Here we ask which of 13 indium-doped crystals comes within 0.20 % of a change in volume per atom of 2.34 %. Calculations with PBEsol in Quantum ESPRESSO 7.5 are run for one candidate after another.

Earlier calculations give us a starting point: the distance to the site's neighbours of each candidate, shown in the table below.

```
candidate  crystal structure                                                                defect  mean distance to neighbours (Å)
SnPbF4                C222_1                                            In-doped, cell of 24 atoms                           2.1761
Zn2GeSnO6                 R3                                            In-doped, cell of 40 atoms                           2.0753
BaCd11              I4_1/amd                                            In-doped, cell of 24 atoms                           3.2010
MgZn2O3                 P3m1                                            In-doped, cell of 36 atoms                           2.0994
HfSi2SnO8              I-4m2                                            In-doped, cell of 36 atoms                           1.9580
SiGeSn2                  R3m                                            In-doped, cell of 28 atoms                           2.5956
ZnCdSn2O6                 R3                                            In-doped, cell of 40 atoms                           2.1728
Al7CuRu8              I4/mmm                                            In-doped, cell of 32 atoms                           2.6456
CdTe                   I-4m2  In-doped, +0.75% biaxial strain in the (001) plane, cell of 32 atoms                           2.9128
NbCrMo2N4              P-6m2                                            In-doped, cell of 32 atoms                           2.2182
GeSnO4                  Cmmm                                            In-doped, cell of 24 atoms                           2.1299
ZnHgS2                  P3m1                                            In-doped, cell of 32 atoms                           2.4773
Sc2GaN3                P-3m1                                            In-doped, cell of 24 atoms                           2.2707
```

For indium-doped crystals, earlier results point to an opposite trend: a larger distance to the site's neighbours mostly means a smaller change in volume per atom. That trend guides our choice.

First up is In-doped SiGeSn2. Its change in volume per atom is −0.66 %. We are too low, which points to a crystal with a smaller distance to the site's neighbours. With 1.9580 Å, In-doped HfSi2SnO8 fits, and it gives 3.90 %. From a straight line through the previous two results, the target should sit at a distance to the site's neighbours near 2.1761 Å. The best match left is In-doped SnPbF4, whose distance to the site's neighbours is 2.1761 Å, and it gives −0.97 %. Drawing a straight line through the last two results, we expect the target near a distance to the site's neighbours of 2.0279 Å. The closest remaining candidate is In-doped Zn2GeSnO6, at 2.0753 Å, which gives 2.81 %. Joining the last two results with a straight line points to a distance to the site's neighbours of about 2.0878 Å. Among the remaining crystals, In-doped MgZn2O3 is closest with 2.0994 Å. It yields 2.37 %. This is the crystal we were looking for.